This search concerns Fe5Co3 (Im-3m) and its volume per atom. The target is 11.721 Å³, with a tolerance of 0.050 Å³. The setting to vary is the biaxial strain in the (111) plane, and the runs use EAM in LAMMPS 22 Jul 2025. The only settings that can be computed are -3, -1.5, 0, +1.5 and +3 %.

A first calculation at +3 % yields 11.970 Å³.

The last value was too high. It is known that stretching a crystal usually gives it more volume. We therefore try +1.5 %. With this setting the result is 11.704 Å³.

The result falls inside the tolerance. The search is complete.